InN (wurtzite): reaching a target density by varying the biaxial strain in the (0001) plane

The aim is a density of 6.825 g/cm³ for InN (wurtzite), within 0.010 g/cm³, by changing the biaxial strain in the (0001) plane. Each setting was calculated with PBEsol, using SIESTA. Since the calculations can only be done at -1.2, 0, +1.2 and +2.4 %, the question really comes down to which of these settings gets closest.

A first run at 0 % gives 6.724 g/cm³. The current result is too low, and stretching a crystal usually lowers its density. Putting those two together, the next setting to try was −1.2 %. It gave 6.822 g/cm³. That is close enough: −1.2 % gives 6.822 g/cm³, and the target of 6.825 g/cm³ is met after two runs.